Among 12 crystals that contain boron, which one reaches a volume per atom of 11.74 Å³, within 0.10 Å³? We calculate the volume per atom with LDA in VASP 6.6.1, candidate by candidate. For each candidate, the mean atomic mass is already known:

```
candidate	structure	mean atomic mass (u)
InBN2	R3m	38.4
LaNdB8C4	I4/mmm	29.8
AlBN2	P-4m2	16.5
LaSc3B	Pm-3m	56.9
AlRe2B2	Cmmm	84.2
InBN2	P-4m2	38.4
Mo2B	I4/mcm	67.6
TaNbB2O8	I-4m2	35.3
LuFe2B2C	I4/mmm	53.4
Mn2B	I4/mcm	40.2
NbV2B3	I4/mmm	37.9
Al3BN4	P-43m	18.5
```

Earlier results for crystals that contain boron show a trend. Those with a higher mean atomic mass mostly have a larger volume per atom. We use this to guide the choice. The first candidate is TaNbB2O8. Its volume per atom comes out as 8.67 Å³. Too low. The next choice is LuFe2B2C, whose mean atomic mass is higher, at 53.4 u. Its result is 10.18 Å³. Drawing a straight line through the last two results gives about 72.1 u for the mean atomic mass. Of those left, Mo2B (67.6 u) is nearest: 11.80 Å³. The target was 11.74 Å³. This crystal meets it, so the search stops here.